Which of these 12 crystals of space group Cm that contain nitrogen has a bulk modulus of 144.06 GPa, give or take 6.00 GPa? We work through them one by one with PET-MAD-S 1.6 runs in UPET. Each candidate's formation energy is known from previous calculations and listed below.

| candidate | formation energy (eV/atom) |
|---|---|
| In6AsN5 | -0.05 |
| Ga6PN5 | -0.50 |
| ScIn5N6 | -0.41 |
| HfTi5C3N3 | -1.56 |
| AlIn5AsPN4 | -0.22 |
| Ga3AsPN | -0.37 |
| W2MoN3 | -0.28 |
| Al2GaIn3N6 | -0.70 |
| ZrHf5Al2N2 | -1.05 |
| Ga2BiN3 | 0.01 |
| Sc2AlGaN4 | -1.46 |
| ZrTaNb4N6 | -1.42 |

For crystals of space group Cm that contain nitrogen, past results show formation energy and bulk modulus mostly moving in opposite directions: a higher formation energy, a lower bulk modulus. That steers the search.

Ga3AsPN goes first and gives 95.31 GPa.

Below target. Next is Al2GaIn3N6, with a lower formation energy (-0.70 eV/atom). Result: 169.99 GPa.

The linear estimate points to a formation energy of about -0.59 eV/atom. Closest among the rest is Ga6PN5, with -0.50 eV/atom. Result: 160.48 GPa.

The last result is above the target, so the search moves to a higher formation energy. ScIn5N6, with -0.41 eV/atom, gives 136.17 GPa.

Wrapping up the search here. None of the candidates we haven't tried has a formation energy between -0.50 eV/atom and -0.41 eV/atom, which is where the results so far and the guiding rule say the wanted crystal should be. ScIn5N6 came closest with 136.17 GPa.